Searching among sheets that contain platinum for a particular electron affinity

My aim was a crystal with an electron affinity of 4.99 eV, within 0.04 eV, chosen from 12 sheets that contain platinum. I calculated each candidate's electron affinity in turn with PBE+D3(BJ) in GPAW 26.7.0.

Here is the mean nearest-neighbour distance of each candidate, as found in earlier calculations.

```
candidate	form	mean nearest-neighbour distance (Å)
PtS2	5 layers	2.39
PtO2	2 layers	2.04
Pt2Se3S	single layer	2.46
HfPt2S6	2 layers	2.42
PtTe2	parallel, Te over Te	2.69
PdPtS4	single layer	2.39
Zr2PtSnS8	single layer	2.47
Pt3Se4S2	single layer	2.46
Pt2SnS6	2 layers	2.42
PtSeS	single layer	2.44
PtSe2	2 layers	2.52
VPt2Se6	2 layers	2.48
```

To pick the next candidate, I leaned on a pattern seen in earlier results for sheets that contain platinum: where the mean nearest-neighbour distance is larger, the electron affinity is mostly smaller.

The first candidate is PtSe2, and its electron affinity comes out as 4.60 eV.

The result is below the target, so I picked PtS2, whose mean nearest-neighbour distance is smaller at 2.39 Å. It gives 4.97 eV.

That meets the target of 4.99 eV, so this crystal is the one.